Among 10 crystals of two elements, a crystal with a Fermi velocity of 10.1 ×10⁵ m/s within 0.2 ×10⁵ m/s is sought. The candidates are calculated one after another with PBE in GPAW. As a starting point, the volume per atom of each candidate, as determined in earlier calculations, is shown below.

```
candidate,volume per atom (Å³)
CuO (rock salt),9.638
PdGe (zinc blende),22.339
FePd (WC type),13.946
MgCu2 (I4/mmm),14.416
Cu3Pt (P2/m),13.237
TaMo (R-3m),17.417
TaGa2 (P6/mmm),16.474
GaS (rock salt),18.293
Ag3Sb (Pmm2),20.127
AgAs2 (I4/mmm),21.375
```

Earlier results for crystals of two elements show that those with a larger volume per atom mostly have a higher Fermi velocity. This trend was used to guide the choice of candidates.

Calculation of Cu3Pt as the first candidate yields 6.3 ×10⁵ m/s. This result is too low, so a crystal with a larger volume per atom is taken next: GaS, with a volume per atom of 18.293 Å³. It gives 8.3 ×10⁵ m/s. The result lies below the target. Accordingly, AgAs2, whose volume per atom of 21.375 Å³ is larger, is calculated next and gives 10.1 ×10⁵ m/s. The target of 10.1 ×10⁵ m/s is reached within the tolerance, and the search was completed after three runs with this crystal.